A sequence of runs with r2SCAN in VASP 6.6.1 is carried out to identify the thickness of a film with (100) faces at which the mean nearest-neighbour distance of CrO2 (P4_2/mnm) equals 1.8389 Å within 0.0020 Å. The settings considered here are restricted to 4.4, 6.6, 8.8 and 11 Å.

At 8.8 Å, a value of 1.8421 Å is obtained.

This value is too high, and a single run does not show in which direction to proceed, so a second run is made at 6.6 Å. It gives 1.8380 Å.

This lies within the tolerance, and the search was concluded after two runs.